We want to find the share of Ga replaced by In at which the lattice parameter b of Ga2S3 (Cc) comes to 6.84 Å, to within 0.02 Å, and use HSE06 calculations in VASP 6.6.1 for this purpose. It is worth keeping in mind that the runs are limited to a fixed set of settings, namely 0, 25, 50 and 75 %.

At 75 %, the starting point, the result is 6.90 Å. Since the first run, made at the end of the range, gave a value that was too high, every setting that could lower it lies on the same side. We take 25 % next and find 6.59 Å. With the target between the values at 25 % and 75 %, the next setting is 50 %, between the two, and the result is 6.79 Å. At this point the target of 6.84 Å is bracketed by the neighbouring settings 50 % and 75 %, yet both results still miss the tolerance. The closest result belongs to 50 %, namely 6.79 Å. If we join the two results by a straight line, it crosses the target at about 61 %.